**Target volume per atom of Tl2O (R-3m) and the corresponding strain along [11-20] under uniaxial stress**

Calculations with r2SCAN+D3(BJ) in VASP were used to find the strain along [11-20] under uniaxial stress at which Tl2O (R-3m) attains a volume per atom of 22.937 Å³, within 0.008 Å³. Only the values -0.75, 0, +0.75 and +1.5 % can be sampled in the calculations.

Initially, a value of 22.884 Å³ was obtained at 0 %. Because stretching a crystal usually gives it more volume, a value that is too low indicates on which side the next setting should lie. Accordingly, +1.5 % was tried, with a result of 22.984 Å³. By a linear estimate, the target is reached at about +0.80 %. The run at the nearest setting, +0.75 %, yielded 22.933 Å³. This lies within the tolerance, and the search was ended after three runs.